Selection by mean nearest-neighbour distance within a set of crystals of space group P-42m

To determine which of 10 crystals of space group P-42m has a mean nearest-neighbour distance of 2.5871 Å (tolerance 0.0200 Å), successive PBE calculations were performed in GPAW, one candidate at a time.

The following table gives the known mean atomic mass of each candidate.

| candidate | mean atomic mass (u) |
|---|---|
| Ga2FeTe4 | 101 |
| Zr3HfO8 | 48 |
| InTl2SbS4 | 97 |
| Y4P2Se2S | 68 |
| NaLi2HfCuSe4 | 66 |
| Si14GeC | 30 |
| Zr3HfSe8 | 90 |
| Si5Sn2C | 49 |
| Zr3HfS8 | 59 |
| Zr2HfGeSe8 | 89 |

Among crystals of space group P-42m, earlier results show that a higher mean atomic mass generally goes with a larger mean nearest-neighbour distance. This trend guided the choice of candidates.

For the first candidate, Y4P2Se2S, the calculation gave 2.7274 Å.

The result lies above the target. The next candidate, Si5Sn2C, has a lower mean atomic mass (49 u) and gave 2.2106 Å.

Fitting a straight line to the last two results suggests a mean atomic mass of roughly 63 u. NaLi2HfCuSe4, at 66 u, is the closest of the candidates left and gave 2.5934 Å.

This crystal thus satisfies the target of 2.5871 Å and concludes the search.